Search for the biaxial strain in the (0001) plane that brings the volume per atom of Li2Mn3CoO8 (R3m) to 9.471 Å³, within 0.010 Å³, using PBEsol calculations in Quantum ESPRESSO. Only -1, -0.5, 0, +0.5 and +1 % can be run, and nothing else is available.

At 0 % the result is 9.415 Å³. The result is too low, and stretching a crystal usually gives it more volume. Moved to +0.5 % accordingly, which gives 9.470 Å³. Inside the tolerance, so search finished. Total: two runs.